# Search over biaxial strain in the (11-20) plane for the maximum zone-centre phonon frequency without LO shift of TiB2 (P6/mmm)

Which biaxial strain in the (11-20) plane brings the maximum zone-centre phonon frequency without LO shift of TiB2 (P6/mmm) to 949 cm⁻¹, within 4 cm⁻¹? r2SCAN calculations in VASP are made at several settings to find out. Runs are available only at -3, -2, -1 and 0 %.

The search starts at 0 %, which gives 894 cm⁻¹.

An end-of-range setting was used first. Its value was too low, and only one direction was left open. The next run, at −2 %, gave 947 cm⁻¹. This is within the tolerance. The search ends after two runs.